For Sc4Al3N7 (R-3m) I look for the biaxial strain in the (0001) plane at which the mean nearest-neighbour distance comes to 2.149 Å, within 0.002 Å, using PBEsol calculations in VASP 6.6.1. The runs I have available cover -2, -1, 0, +1 and +2 % and nothing in between.

Starting at -2 %, I find 2.112 Å.

So far the result is too low, and I know that stretching a crystal usually moves its atoms apart. That points me to -1 %. It gives 2.124 Å.

A straight line through the last two runs reaches the target at about +1.1 %. The nearest setting available is +1 %, which gives 2.148 Å.

This is near enough to 2.149 Å, and the search is finished.